Here we search among 15 crystals of four elements for a volume per atom of 12.40 Å³. A result within 0.50 Å³ counts as a match. We calculate the candidates one after another with SevenNet-0 in SevenNet 0.13.0. The table below lists the mean atomic mass of each candidate, which is already known:

| candidate | mean atomic mass (u) |
|---|---|
| LaYSc2O6 (P-3m1) | 41.37 |
| Zr2SnPbO6 (R3m) | 60.44 |
| Ti2ZnCdO6 (R3) | 36.95 |
| B4AsPN2 (Pm) | 22.14 |
| CeAl2PbO6 (R32) | 49.73 |
| CrInCN (P4/mmm) | 48.21 |
| Al3InBP5 (Cm) | 36.14 |
| AlGaCu2O4 (Imm2) | 35.97 |
| Ca2ZrRuO6 (I4/m) | 36.84 |
| BaRu2PbO6 (P4/mmm) | 64.27 |
| ScInSi2O7 (C2/m) | 29.81 |
| AlGa2InSb4 (Cm) | 96.04 |
| GaAgSeS (I2_12_12_1) | 72.16 |
| HgRuBiP (R3m) | 135.40 |
| LaYSc2O6 (Pmn2_1) | 41.37 |

Let us use what is already known about crystals of four elements. For these crystals, earlier results show that a higher mean atomic mass mostly comes with a larger volume per atom, and this helps us decide which candidate to try.

1. We start with LaYSc2O6 (P-3m1), whose volume per atom comes out as 14.58 Å³.
2. Since the value exceeds the target, the next candidate should have a lower mean atomic mass. The calculation for ScInSi2O7, whose mean atomic mass is 29.81 u, gives 12.14 Å³.

We can stop here: this crystal meets the target of 12.40 Å³.